Searching among crystals of two elements for a chosen Debye temperature

The search covers 13 crystals of two elements, with the goal of a Debye temperature of 536.83 K within 20.00 K. One candidate at a time is calculated with PET-OMAD-S, run in UPET.

Previous calculations supply the volume per atom of all candidates, as shown in the table below.

```
candidate            volume per atom (Å³)
Ta3Nb (P4/mmm)                       17.6
Al3Ag (P4/mmm)                       16.1
Ni3Se2 (R32)                         14.5
CuI (zinc blende)                    26.4
HgPd3 (Cu3Au type)                   15.7
NaBi (P4/mmm)                        27.8
Al3Ni5 (Cmmm)                        11.3
CaPd (CsCl type)                     20.8
SiGe (P3m1)                          21.3
LaPt2 (cubic Laves)                  19.6
NbMo (P4/nmm)                        16.4
BaB6 (Pm-3m)                         10.9
NiB (Pnma)                            7.9
```

The search is guided by a trend seen in earlier results for crystals of two elements, where a larger volume per atom mostly comes with a lower Debye temperature.

For NiB, the first candidate, the result is 651.23 K.

The result lies above the target, so the next choice is BaB6, with a larger volume per atom of 10.9 Å³. This gives 852.88 K.

The result for BaB6 moved away from the target, contrary to the rule of thumb, so the volume per atom is evidently not all that counts. The search continues. Since the last result is too high, LaPt2 is chosen next for its larger volume per atom of 19.6 Å³. The calculation gives 239.85 K.

A straight line through the last two results puts the target at a volume per atom of about 15.4 Å³. Of the candidates left, HgPd3 (15.7 Å³) comes nearest, and it gave 211.09 K.

The result for HgPd3 went in the opposite direction to what the rule of thumb suggests, so the volume per atom is not the whole story. We go on with the search. As the result falls short of the target, we turn to a crystal with a smaller volume per atom, namely Al3Ni5 (11.3 Å³), which yields 531.27 K.

Its result matches the target of 536.83 K within the tolerance, so the search stops after five runs with this crystal.